Here we search for the strain along [1-100] under uniaxial stress that brings the mean nearest-neighbour distance of Li5AgCl6 (P-3m1) to 2.5379 Å within 0.0030 Å, using PET-MAD-S 1.6 in UPET. The available settings are -4.5, -3, -1.5 and 0 %, and no others can be used for a run.

The starting run at 0 % comes out at 2.5837 Å.
The current value is too high, and since stretching a crystal usually moves its atoms apart, we choose −1.5 % for the next run. It yields 2.5599 Å.
Fitting a straight line through the last two results gives about −2.9 %. The next run is at −3 %, as close as we can get, and it gives 2.5370 Å.
This is close enough to 2.5379 Å, so the search is complete after three runs.